**Tuning the strain normal to the plane of ZrHf2Nb2N5 (R-3m) by biaxial strain in the (0001) plane**

At which biaxial strain in the (0001) plane does the strain normal to the plane of ZrHf2Nb2N5 (R-3m) reach −1.825 %, within 0.200 %? Calculations with MACE-MPA-0 in MACE answer the question. Calculations are available only at -2, -1, +1 and +2 %.

A first run at +2 % yields −2.280 %.
So far the value is too low. It is known that a crystal that is stretched in a plane usually gets thinner across it, and this points to −1 % as the next setting. The calculation there gives 1.236 %.
Since the target falls between the values at −1 % and +2 %, a run is made at +1 %, which lies in between. It gives −1.164 %.
The settings +1 % and +2 % are neighbours, and the target of −1.825 % lies between their results, yet neither result falls within the tolerance. The closer of the two is +2 %, with −2.280 %. A straight line between the two results would reach the target at about +1.6 %.

The runs are listed here in the order in which they were made.

| strain (%) | normal strain (%) |
|---|---|
| 2 | −2.280 |
| −1 | 1.236 |
| 1 | −1.164 |